Which of 13 crystals that contain tin has a density of 6.21 g/cm³, to within 0.08 g/cm³? Each candidate is calculated in turn with rev-vdW-DF2 in VASP. The candidates are listed below with their mean atomic mass, which is already known.

| candidate | structure | mean atomic mass (u) |
|---|---|---|
| Cu2GeSnO4 | P4mm | 47.80 |
| ZnGe2SnO4 | Cm | 49.17 |
| ZnSnO2 | Pmm2 | 54.02 |
| GeSnTe2 | P4mm | 111.63 |
| Sn2TeSe | P2_1/m | 111.00 |
| Si3GeSn2C4 | P3m1 | 44.23 |
| GeSnS2 | Cc | 63.86 |
| Ge6Sn2Se5S3 | Pm | 72.76 |
| MnSnN2 | P3m1 | 50.42 |
| PtSnSe4 | P2_1/m | 104.95 |
| WSnSe2S2 | P2/m | 87.44 |
| TaSnTe2S2 | P-6m2 | 103.16 |
| SnTe | Pnma | 123.16 |

For crystals that contain tin, previous results suggest that the density is mostly higher when the mean atomic mass is higher, and the candidates are chosen with this in mind.

1. The first candidate is SnTe, with a density of 6.37 g/cm³.
2. Since this lies above the target, the next candidate is GeSnTe2, with a lower mean atomic mass of 111.63 u. It gives 6.21 g/cm³.

That matches the target of 6.21 g/cm³, and the search stops after two runs.